Screening crystals that contain gold for a target maximum zone-centre phonon frequency without LO shift

Goal: a maximum zone-centre phonon frequency without LO shift of 378.04 cm⁻¹, within 20.00 cm⁻¹, among 11 crystals that contain gold. Candidates are run singly with SevenNet-0 in SevenNet 0.13.0.

Mean atomic mass is already known for each candidate:

| candidate | structure | mean atomic mass (u) |
|---|---|---|
| ZnGaAu | P-62m | 111 |
| Ag5Au4 | I4/mmm | 147 |
| In3Cu2Au2Sn | Pmm2 | 123 |
| Hf3Au4 | R-3 | 189 |
| CsAuC2N2 | R-3 | 64 |
| K2TlAuI6 | P4/mmm | 124 |
| GaAuO3 | C2/c | 63 |
| In2Au3Pd3Sn | P3m1 | 140 |
| K5AuSeC | R3m | 60 |
| AuSi2Pb2 | Aea2 | 134 |
| ScGaAu2Se4 | P-3m1 | 103 |

For crystals that contain gold, earlier results link a higher mean atomic mass to a lower maximum zone-centre phonon frequency without LO shift in most cases. This trend guides which candidate comes next. CsAuC2N2 is calculated first and gives 2157.66 cm⁻¹. The result is above target. Next is Hf3Au4, with a higher mean atomic mass of 189 u, giving 137.89 cm⁻¹. The result is below target. Next is Ag5Au4, with a lower mean atomic mass of 147 u, giving 120.39 cm⁻¹. Ag5Au4 does not follow the rule of thumb. Its result moved away from the target, so mean atomic mass alone does not decide. To raise the value, AuSi2Pb2 (mean atomic mass 134 u, so lower) is tried: 388.79 cm⁻¹. This is close enough to 378.04 cm⁻¹. The crystal sought has been found after four runs.